# Searching films with (110) faces for a wanted ionisation energy

Which of these 13 films with (110) faces has an ionisation energy of 5.427 eV, within 0.200 eV? We calculate the ionisation energy for one candidate at a time, using LDA in Quantum ESPRESSO. Before we start, it helps to look at the mean nearest-neighbour distance of each candidate. These values come from earlier calculations:

```
candidate       crystal structure                     film  mean nearest-neighbour distance (Å)
Pb2SeS(110)                P4/mmm                    8.9 Å                                2.869
HfSiO4(110)              I4_1/amd                    9.2 Å                                1.705
CdTe(110)             zinc blende                    6.8 Å                                2.744
B5P3N2(110)                     –    8 Å, N at the surface                                1.729
TiO2(110)                P4_2/mnm                    9.7 Å                                1.869
Si4SO7(110)                     –   12 Å, S at the surface                                1.634
Si4SeO7(110)                    –  12 Å, Se at the surface                                1.646
Cu3AgO2(110)                 Cmce                    8.7 Å                                1.878
SiO2(110)                  rutile                   11.8 Å                                1.719
Sc2InN3(110)               I4/mmm                    4.5 Å                                2.137
ScAlN2(110)                P4/mmm                   10.7 Å                                2.062
Cs2NaScF6(110)              Fm-3m                   12.1 Å                                2.198
Mg3Cd2O5(110)                   –   8 Å, Cd at the surface                                1.965
```

Earlier results tell us something useful about films with (110) faces: when the mean nearest-neighbour distance is larger, the ionisation energy is mostly lower. This guides which candidate we pick.

The first candidate is Cs2NaScF6(110), which gives 8.049 eV. To bring the value down, we go to a crystal with a larger mean nearest-neighbour distance: Pb2SeS(110), at 2.869 Å. This gives 4.502 eV. With a straight line through the last two results, the target should be at a mean nearest-neighbour distance of about 2.694 Å. Nearest to that among the rest is CdTe(110), at 2.744 Å, which gives 5.383 eV. This crystal matches the target of 5.427 eV, so we are done after three runs.